The share of Al replaced by Ga at which the linear thermal expansion coefficient at 300 K of Al2O3 (R-3c) reaches 7.4 ×10⁻⁶/K, within 0.1 ×10⁻⁶/K, was determined by calculations with PET-OMAD-S in UPET. Only 0, 25, 50, 75 and 100 % are available as settings for these runs.

At 25 %, the first run gave 6.3 ×10⁻⁶/K. Too low a value was obtained, and one run does not show which way to go. A second run at 0 % gave 5.9 ×10⁻⁶/K.

A straight line through the last two results gives about 94 % for the target. The nearest available setting is 100 %, which gave 7.4 ×10⁻⁶/K. This lies within the tolerance, and the search was stopped after three runs.